Target density for SnPb2I6 (P-3m1): search over biaxial strain in the (0001) plane

The biaxial strain in the (0001) plane is sought at which SnPb2I6 (P-3m1) has a density of 5.52 g/cm³, to within 0.01 g/cm³. The density is calculated with rVV10 using the unnamed plane-wave code. Runs can be performed at -1.5, 0, +1.5 and +3 %, and at no other setting.

At +1.5 %, the first run yields 5.58 g/cm³. It is known that stretching a crystal usually lowers its density. As the value was too high, the search moved to +3 %, and the result was 5.52 g/cm³. The result agrees with the target of 5.52 g/cm³ within the tolerance, so no further runs were made.